Share of Pb replaced by Sn and the lattice parameter c of MgPbSe2 (R-3m)

We seek the share of Pb replaced by Sn for which the calculated lattice parameter c of MgPbSe2 (R-3m) equals 20.4520 Å within 0.0200 Å. All runs use PET-OMat-S in UPET. Runs can be carried out at 0, 33.3, 66.7 and 100 %, and at no other setting.

A first calculation at 0 % gives 20.6748 Å. An extreme setting was used first, and the value it produced is above the target. Because no setting lies further out, the search proceeds inward to 33.3 %, which gives 20.5633 Å.

From a linear estimate based on the last two runs, the target should be reached at roughly 67 %. The nearest available setting is 66.7 %, so the next run is made there. It gives 20.4523 Å. Since this value is within the tolerance, no further run is needed. In total, the search took three runs.

The table that follows summarizes every run above, ordered as performed.

```
share replaced (%)    c (Å)
0                   20.6748
33.3                20.5633
66.7                20.4523
```